**Finding the pressure that gives SrZrO3 (cubic perovskite) the wanted lattice parameter a**

The target is a lattice parameter a of 4.1174 Å for SrZrO3 (cubic perovskite), within 0.0030 Å, and the setting to be found is the pressure. All runs use PBEsol in SIESTA. Only the settings 0, 2.5, 5 and 7.5 GPa can be used for the calculations.

At 7.5 GPa, the first calculation gives 4.0798 Å. With the result too low, the choice of the next setting follows from the fact that pressure usually shortens the lattice parameters. Running 2.5 GPa gives 4.1164 Å. With 4.1164 Å at 2.5 GPa, the target of 4.1174 Å is met after two runs.